### Selecting, from crystals of space group R-3m, a crystal of given transverse speed of sound

The question considered here is which of 12 crystals of space group R-3m reaches a transverse speed of sound of 3.042 km/s to within 0.090 km/s. Calculations in SevenNet with SevenNet-l3i5 address it, candidate by candidate.

Previous calculations have established the mean nearest-neighbour distance of each candidate. The table below presents these values.

<table>
<tr><th>candidate</th><th>mean nearest-neighbour distance (Å)</th></tr>
<tr><td>AlAgTe2</td><td>2.8966</td></tr>
<tr><td>LiBiO2</td><td>2.3905</td></tr>
<tr><td>Hf2Sn3O10</td><td>2.1875</td></tr>
<tr><td>CuScO2</td><td>1.9141</td></tr>
<tr><td>Gd2SeO</td><td>2.6176</td></tr>
<tr><td>VMnN2</td><td>2.0546</td></tr>
<tr><td>Zr4SiO10</td><td>2.1001</td></tr>
<tr><td>NaAlO2</td><td>2.0586</td></tr>
<tr><td>TiSn3S8</td><td>2.5205</td></tr>
<tr><td>Hf3Ge3N8</td><td>1.9934</td></tr>
<tr><td>MgS2</td><td>2.2713</td></tr>
<tr><td>Pd3Bi2Se2</td><td>2.6497</td></tr>
</table>

For crystals of space group R-3m, previous results suggest that the mean nearest-neighbour distance and the transverse speed of sound tend to move in opposite directions: those with a larger mean nearest-neighbour distance mostly have a lower transverse speed of sound. This serves as a guide in the present search.

1. The calculation for LiBiO2, taken first, gives 1.533 km/s.
2. This value is too low, so a crystal with a smaller mean nearest-neighbour distance is considered next: Hf3Ge3N8, whose mean nearest-neighbour distance is 1.9934 Å. It gives 3.462 km/s.
3. Linear estimation from the two latest results indicates a mean nearest-neighbour distance of about 2.0799 Å. Of those remaining, Zr4SiO10 (2.1001 Å) is the nearest, and it gives 3.063 km/s.

The deviation from the target lies within the tolerance. This crystal is accordingly the one sought, found after three runs.